Among 14 crystals that contain zirconium, the one with an effective hole mass of 2.138 mₑ, within 0.080 mₑ, is sought. The effective hole mass is calculated with PBE in SIESTA for one candidate at a time. Earlier calculations provide the minimum direct gap for each candidate. These values are collected below.

| candidate | minimum direct gap (eV) |
|---|---|
| Zr2SiGeO8 (Cmmm) | 1.027 |
| ZrHfSiGeO8 (I-4) | 4.109 |
| Zr2SiSnO8 (I-4m2) | 3.402 |
| ZrGe5N8 (R-3m) | 0.334 |
| ZrHfSi2O8 (I-4m2) | 4.867 |
| BaZrO3 (cubic perovskite) | 3.325 |
| BaSr2Zr3O9 (Cmmm) | 3.416 |
| Zr2HfSiO8 (I-4) | 4.071 |
| Ca2ZrTiO6 (P4/mmm) | 1.992 |
| Zr2SnN4 (Imma) | 1.291 |
| ZrSi4GeN8 (R3m) | 1.238 |
| Li2ZrWO6 (R3) | 3.134 |
| Zr2GeO6 (P-3m1) | 2.183 |
| Zr2SN2 (P-3m1) | 1.610 |

In earlier results for crystals that contain zirconium, the effective hole mass is mostly larger when the minimum direct gap is larger. The selection of candidates is based on this.

The search starts with Zr2SiGeO8, which gives 1.763 mₑ.

The last result falls short of the target. A candidate with a larger minimum direct gap is therefore calculated: Zr2SN2 (1.610 eV), which yields 0.419 mₑ.

The calculation of Zr2SN2 does not follow the rule of thumb, as the result moved away from the target. Other factors besides the minimum direct gap are thus involved, and the search continues. A larger minimum direct gap is sought in the next candidate because the last result lies below the target. This leads to Zr2HfSiO8, with 4.071 eV, which gives 2.181 mₑ.

The target is thereby met within the tolerance, and this crystal is taken as the one looked for.